Aim: find the strain along [100] under uniaxial stress at which Fe3NiP4 (Pm) has a mean nearest-neighbour distance of 2.214 Å, within 0.001 Å. Method: revTPSS, run in VASP. The available settings are -1.5, 0, +1.5 and +3 %, and no others.

The search begins at +1.5 %, which gives 2.208 Å.

The value so far is too low. Since stretching a crystal usually moves its atoms apart, the next setting is +3 %, on the side this points to. It gives 2.213 Å.

That is within the tolerance, so the search ends here.